Using PBEsol in SIESTA, we searched for the share of In replaced by Mg at which the mean nearest-neighbour distance of In3Sn (Cmmm) equalled 3.204 Å within 0.007 Å. Runs could be carried out only at 0, 33.3, 66.7 and 100 %, so the search was restricted to these settings.

At 0 %, the first calculation gave 3.296 Å. With the first run at the end of the available range and its result too high, every remaining candidate lay on one side. We took 66.7 % next and obtained 3.168 Å. Drawing a straight line through the last two results, we estimated the target at about 48 %. We ran at 33.3 %, the nearest available setting, and obtained 3.200 Å. The value was within the tolerance of the target, which ended the search.

All runs from this exercise are collected in the following table in the order in which they were made.

| share replaced (%) | mean nearest-neighbour distance (Å) |
|---|---|
| 0 | 3.296 |
| 66.7 | 3.168 |
| 33.3 | 3.200 |